## Finding a crystal with a given minimum direct gap among crystals of space group R3

Among 10 crystals of space group R3, we look for one with a minimum direct gap of 4.2 eV ± 0.1 eV. Candidates are calculated one by one with HSE06@PBE in GPAW. The crystal structures had been relaxed with PBEsol before these calculations. The mean atomic mass of each candidate is already known:

\begin{tabular}{lr}
\hline
candidate & mean atomic mass (u) \\
\hline
ZnCdSiGeO6 & 37.45 \\
GaInO3 & 46.51 \\
Al4GaIn3O12 & 35.70 \\
Al2Ga5BiO12 & 40.18 \\
AlIn3O6 & 46.74 \\
ZnCdSn2O6 & 51.12 \\
Na2NbBiO6 & 44.39 \\
In2GeSnO6 & 51.70 \\
ZnCdSi2Se6 & 70.78 \\
ZnCdGe2O6 & 41.90 \\
\hline
\end{tabular}

Among crystals of space group R3, a higher mean atomic mass has mostly gone with a smaller minimum direct gap in earlier results, and the search uses this.

The first candidate is ZnCdSi2Se6, with a minimum direct gap of 1.3 eV.

To raise the value, the next choice has a lower mean atomic mass: ZnCdSiGeO6, with 37.45 u, giving 4.2 eV.

This is the crystal the search was looking for. It took two runs.